**Selecting among magnesium-doped crystals by maximum gap near the Fermi level**

Which of 11 magnesium-doped crystals has a maximum gap near the Fermi level of 1.40 eV, within 0.06 eV? We answer this by calculating the maximum gap near the Fermi level of one candidate after another with r2SCAN in the unnamed plane-wave code. The distance to the site's neighbours of each candidate is known from earlier calculations and is listed below.

<table>
<tr><th>candidate</th><th>crystal structure</th><th>defect</th><th>mean distance to neighbours (Å)</th></tr>
<tr><td>InAgSe2</td><td>I-42d</td><td>Mg-doped, cell of 32 atoms</td><td>2.6133</td></tr>
<tr><td>GaIn2P3</td><td>Imm2</td><td>Mg-doped, cell of 30 atoms</td><td>2.5163</td></tr>
<tr><td>NbAu3Te4</td><td>P-43m</td><td>Mg-doped, cell of 32 atoms</td><td>2.7515</td></tr>
<tr><td>Na2Ge3P3</td><td>C2/m</td><td>Mg-doped, cell of 32 atoms</td><td>3.3008</td></tr>
<tr><td>ScInSi2O7</td><td>C2</td><td>Mg-doped, cell of 44 atoms</td><td>2.1389</td></tr>
<tr><td>ScAl2In3N6</td><td>P31m</td><td>Mg-doped, cell of 36 atoms</td><td>2.0666</td></tr>
<tr><td>Ag3Br2Cl</td><td>P-3m1</td><td>Mg-doped, cell of 24 atoms</td><td>2.6151</td></tr>
<tr><td>SiSn</td><td>Imm2</td><td>Mg-doped, cell of 30 atoms</td><td>2.7241</td></tr>
<tr><td>GeSb2Te4</td><td>–</td><td>Mg-doped, sheet, cell of 28 atoms</td><td>2.9836</td></tr>
<tr><td>Ba2CuO2F</td><td>R-3m</td><td>Mg-doped, cell of 42 atoms</td><td>1.8785</td></tr>
<tr><td>MnNiF6</td><td>R-3</td><td>Mg-doped, cell of 32 atoms</td><td>1.9668</td></tr>
</table>

Earlier results for magnesium-doped crystals link a larger distance to the site's neighbours to a smaller maximum gap near the Fermi level in most cases, and the candidates are chosen accordingly.

1. The first candidate is Mg-doped Ag3Br2Cl, with a calculated maximum gap near the Fermi level of 1.07 eV.
2. To raise the result, we select Mg-doped GaIn2P3, with a smaller distance to the site's neighbours of 2.5163 Å. Its value is 1.38 eV.

This crystal meets the target, and no further candidates are examined.